Target: a density of 5.116 g/cm³ (tolerance 0.010 g/cm³) for CaEuMn4P4 (P2/m), adjusted through the biaxial strain in the (001) plane. Method: PBE, VASP. The computed settings are restricted to -1.6, -0.8, 0, +0.8 and +1.6 %.

A first run was made at −0.8 %. It gives 5.292 g/cm³. The result is too high. The side of the next step is fixed by the fact that stretching a crystal usually lowers its density, and the run at +0.8 % gave 5.173 g/cm³.

The last two results, connected by a straight line, meet the target at about +1.57 %. At +1.6 %, the closest available setting, the result is 5.115 g/cm³. This value lies within the tolerance of the target, and the search stops here.